# Screening crystals of three elements by effective hole mass

The task: among 9 crystals of three elements, find one with an effective hole mass of 2.629 mₑ, within 0.060 mₑ. Each candidate is calculated in turn with WC in FLEUR. All structures come from an earlier relaxation with LDA. We start from earlier calculations. They give the following band gap for the candidates.

```
candidate     structure  band gap (eV)
ZrTiO4            I-4m2           2.29
LuNbO4            P-4m2           1.27
ScInN2             Pmmn           1.75
Zn6SnO8           Fm-3m           1.21
Na2Mg3Te4         P-43m           2.21
SiCO4              Cmmm           2.25
CdPbTe2            P3m1           0.62
CsKO       half-Heusler           1.94
MgSnO3              R-3           2.90
```

A rule from earlier results applies to crystals of three elements. Those with a larger band gap mostly have a larger effective hole mass. So the band gap guides the choice. We start with LuNbO4. The result is 1.436 mₑ. That is too low. So a crystal with a larger band gap comes next: ZrTiO4, whose band gap is 2.29 eV. It gives 2.652 mₑ. Close enough. This is the crystal with a result near 2.629 mₑ, and no more candidates are needed.